Goal for WMoSeS3 (P3m1): find the biaxial strain in the (0001) plane that gives an effective hole mass of 0.635 mₑ, to within 0.008 mₑ. Runs are done in GPAW at the PBE+D3(BJ) level. Calculations are limited to -1.2, 0, +1.2 and +2.4 %.

First run at 0 %: 0.733 mₑ. The value is above the target. To learn the direction, +2.4 % is tried next and gives 0.633 mₑ. That is within the tolerance of the target, so the search stops here. Exactly 0.635 mₑ lies at about +2.35 % by interpolation between runs.